The maximum atomic spin moment of CaFe2S4 (I4_1/amd) is to be brought to 1.11 μB, within 0.02 μB, by adjusting the pressure. Each setting is calculated with revPBE using SIESTA. Before these calculations, the crystal structures were relaxed with PBE. Calculations are available only at the following settings: 0, 3, 6 and 9 GPa.

The first run, at 0 GPa, gives 1.46 μB.

The first run was made at a setting at one end of the range, and its value was too high, so only settings on one side remain. The next run therefore uses 3 GPa, which gives 1.33 μB.

A linear estimate from the last two runs puts the target at about 8.1 GPa. The closest setting available is 9 GPa, and it gives 1.11 μB.

That is close enough to 1.11 μB, and no further runs are made. In total three runs were needed.

All of the runs mentioned so far are collected below, in the sequence in which they were made.

| pressure (GPa) | max. spin moment of an atom (μB) |
|---|---|
| 0 | 1.46 |
| 3 | 1.33 |
| 9 | 1.11 |